Determining the biaxial strain in the (001) plane that yields a target density in Ba2ScTaO6 (P4/mmm)

Calculations with PET-OMat-S in UPET 0.3.1 are used to find the biaxial strain in the (001) plane at which the density of Ba2ScTaO6 (P4/mmm) matches 7.18 g/cm³, with a tolerance of 0.02 g/cm³. Runs were possible at -3.6, -2.4, -1.2 and 0 % only, and the discussion below is confined to these settings.

The first calculation, at 0 %, gives 6.87 g/cm³. At −2.4 %, the calculation gives 7.09 g/cm³. This setting was selected because the preceding value was too low and because stretching a crystal usually lowers its density. Linear estimation from the two latest runs suggests a setting of about −3.4 %. The nearest available choice, −3.6 %, is calculated next and yields 7.19 g/cm³. With this result, the target of 7.18 g/cm³ is met within the tolerance, and the search concludes after three runs.

The table that follows records each run in turn, from the first to the last.

| strain (%) | density (g/cm³) |
|---|---|
| 0 | 6.87 |
| −2.4 | 7.09 |
| −3.6 | 7.19 |